**Screening of crystals that contain vanadium for a chosen value of the volume per atom**

This search targets a volume per atom of 14.4 Å³ (within 0.1 Å³) among 9 crystals that contain vanadium. I calculate candidates one by one with PBE in SIESTA 5.4.2. I use the known mean atomic mass of the candidates, given below, to guide the search.

```json
[
  {"candidate": "VNiSiGe", "structure": "Pm", "mean atomic mass (u)": 52.59},
  {"candidate": "V3Al2Mo3", "structure": "Pmm2", "mean atomic mass (u)": 61.83},
  {"candidate": "VSO", "structure": "Cmmm", "mean atomic mass (u)": 33.00},
  {"candidate": "V12CdHgGe2", "structure": "Fm-3", "mean atomic mass (u)": 66.85},
  {"candidate": "HfTiNbVO8", "structure": "Cm", "mean atomic mass (u)": 41.52},
  {"candidate": "V2N", "structure": "CdI2 type", "mean atomic mass (u)": 38.63},
  {"candidate": "TaV2BiO10", "structure": "Pm", "mean atomic mass (u)": 46.56},
  {"candidate": "Mg2VBiN4", "structure": "I-4m2", "mean atomic mass (u)": 45.57},
  {"candidate": "TaNbV2O8", "structure": "C222", "mean atomic mass (u)": 41.98}
]
```

For crystals that contain vanadium, earlier results indicate that the volume per atom is mostly larger where the mean atomic mass is higher. This guides my choice.

I begin with Mg2VBiN4 and find a volume per atom of 11.8 Å³. Too low. A crystal with a higher mean atomic mass comes next, namely V12CdHgGe2 at 66.85 u, which gives 14.4 Å³. The value agrees with 14.4 Å³ within the tolerance, so this crystal is the answer to the search.